In this exercise we ask at which biaxial strain in the (001) plane the mean nearest-neighbour distance of CoNiRuSi6 (Imm2) reaches 2.331 Å, within 0.001 Å. We answer it with PBE calculations in VASP 6.6.1. The available settings are limited to -1, -0.5, 0, +0.5 and +1 %.

Run one is at 0 % and yields 2.339 Å. With the result too high, we use a piece of physics: stretching a crystal usually moves its atoms apart. That puts the next setting at -0.5 %, and the calculation gives 2.335 Å.

A linear estimate from the last two runs puts the target at roughly -1.00 %. The nearest setting we can use is -1 %, which gives 2.331 Å. That is close enough to the target of 2.331 Å, and we can stop.